### Al2NiRh (P4/mmm): finding the pressure that gives a chosen volume per atom

We seek the pressure at which the volume per atom of Al2NiRh (P4/mmm) comes to 12.29 Å³, within 0.02 Å³. Each run is a calculation with PBEsol in GPAW. Runs are possible at 0, 1.5, 3, 4.5 and 6 GPa and at no other setting.

Starting at 0 GPa, we obtain 12.57 Å³. The value so far is too high. It is known that pressure lowers the volume per atom. The next setting is therefore 1.5 GPa, on the side this points to. It gives 12.47 Å³. A straight line through the last two runs reaches the target at about 4.2 GPa. The nearest available setting is 4.5 GPa, and it gives 12.29 Å³. This value is close enough to the target of 12.29 Å³. No further run is needed.